A crystal with a chosen density of states near the Fermi level from among crystals of space group Pm-3m that contain nitrogen

This section follows a search among 11 crystals of space group Pm-3m that contain nitrogen for a density of states near the Fermi level of 0.77 states/eV per atom, within 0.03 states/eV per atom, in which the candidates are calculated one at a time with PBE in ABINIT. The mean atomic mass is already known for every candidate and is listed in the table below.

| candidate | mean atomic mass (u) |
|---|---|
| TiIn3N4 | 56.0 |
| ZnIr3N | 131.2 |
| HgIr3N | 158.3 |
| Sc3HfN4 | 46.2 |
| CdCo3N | 60.6 |
| Y3TiN4 | 46.3 |
| MnIr3N | 129.1 |
| Sc3InN | 52.7 |
| CdIr3N | 140.6 |
| MgIr3N | 123.0 |
| TiAl3N4 | 23.1 |

Previous calculations on crystals of space group Pm-3m that contain nitrogen indicate that the density of states near the Fermi level is mostly higher where the mean atomic mass is higher. This relation, limited to crystals of space group Pm-3m that contain nitrogen, is used to choose the next candidate.

A first calculation, for HgIr3N, gives 0.86 states/eV per atom. Since the result exceeds the target, we turn to a lower mean atomic mass and take CdIr3N, with 140.6 u, which gives 0.85 states/eV per atom. To bring the result down, a crystal with a lower mean atomic mass is chosen, namely ZnIr3N at 131.2 u, and it yields 0.78 states/eV per atom. With this value inside the tolerance, the crystal in question has been found.